This search asks which of 10 crystals that contain rubidium reaches a band gap of 1.09 eV, within 0.20 eV. We use AM05 in Quantum ESPRESSO and calculate one candidate at a time.

Earlier calculations already give the mean nearest-neighbour distance of each candidate, as listed in the following table.

```
candidate                  mean nearest-neighbour distance (Å)
RbCdF3 (cubic perovskite)                                 2.41
CsRbF2 (P4/mmm)                                           3.07
Rb2PtC2 (P-3m1)                                           2.17
RbNaF2 (P4/mmm)                                           2.67
Rb2PtGe2 (P-3m1)                                          2.76
CsRbBr2 (P4/mmm)                                          3.69
RbKCd2F6 (Fm-3m)                                          2.40
Rb3TeF (Pm-3m)                                            3.00
RbLaO2 (R-3m)                                             2.59
CsRbCl2 (P4/mmm)                                          3.52
```

To choose among the candidates, we relied on a trend seen in earlier results for crystals that contain rubidium: a larger mean nearest-neighbour distance mostly goes with a larger band gap. First we calculate CsRbCl2, which gives 4.87 eV. We need to bring the value down, so the next crystal should have a smaller mean nearest-neighbour distance. We pick RbCdF3 (2.41 Å) and get 3.01 eV. That lies above the target, so we move to Rb2PtC2, which has a smaller mean nearest-neighbour distance of 2.17 Å. The calculation gives 1.08 eV. With this result the crystal meets the requirement, and the search stops.